## Which of the sheets that contain tellurium has the wanted interlayer binding energy

Here we search 9 sheets that contain tellurium for an interlayer binding energy of 0.233 J/m², allowing 0.010 J/m². The calculations use LDA in GPAW and treat one candidate at a time.

For reference, we list the layer spacing of each candidate. These values come from earlier calculations.

```
candidate                     form  layer spacing (Å)
HfTeS      turned 180°, Te over Te              6.266
Bi2Te2Se   turned 180°, Te over Te             10.912
BiAsTeSe2     parallel, Te over Se             10.326
MoTe2         parallel, Te over Te              7.767
Sb2TeSe2   turned 180°, Se over Se              9.618
B2TeC       turned 180°, B over Te              6.039
WTeSe      turned 180°, Se over Te              7.386
GaInTe2    turned 180°, Te over In              8.460
CoTe2         parallel, Te over Co              5.787
```

In earlier results for sheets that contain tellurium, crystals whose layer spacing is larger mostly have an interlayer binding energy that is lower. This gives us a reasonable order in which to try the candidates.

The first candidate is B2TeC, and its interlayer binding energy comes out as 0.435 J/m².

We are above the target, and a crystal with a larger layer spacing comes next: MoTe2, at 7.767 Å. Its result is 0.079 J/m².

A linear estimate gives a layer spacing of about 7.019 Å. Among the remaining candidates, WTeSe comes closest at 7.386 Å. It gives 0.093 J/m².

That lies below the target, so we look for a smaller layer spacing. The choice is HfTeS, whose layer spacing is 6.266 Å, and the result is 0.197 J/m².

So the search ends without a match. Taking the results so far together with the rule that guided the search, the crystal we want should have a layer spacing between 6.039 Å and 6.266 Å, yet none of the candidates we have not tried falls in that range. The closest we came was HfTeS, at 0.197 J/m².